# Screening crystals of space group P3m1 for a wanted effective electron mass

Here there are 9 crystals of space group P3m1, and the goal is the one whose effective electron mass comes to 0.470 mₑ, within 0.008 mₑ. Each candidate is calculated separately with optB88-vdW, using SIESTA. All crystal structures had been relaxed with PBEsol before these calculations were run. Each candidate's minimum direct gap is already known from earlier calculations, and the table below lists them:

| candidate | minimum direct gap (eV) |
|---|---|
| AlInAs2 | 0.544 |
| Al3Ga3As4P2 | 1.098 |
| Ba4AlGa3Si4H4 | 1.054 |
| Y3Ga2InN6 | 0.983 |
| YScInN3 | 2.069 |
| Ga3As2P | 0.788 |
| Zn3HgSeS3 | 0.998 |
| GaBPN | 0.608 |
| MgZn3Se2S2 | 1.789 |

For crystals of space group P3m1, earlier results show that the minimum direct gap and the effective electron mass mostly rise together, with a larger minimum direct gap going along with a larger effective electron mass, and that guides the search. First up is AlInAs2, which gives 0.049 mₑ. Since that is too low, YScInN3, with a larger minimum direct gap of 2.069 eV, is next. Result: 0.471 mₑ. With that result, close to 0.470 mₑ, this crystal is the one the search was looking for.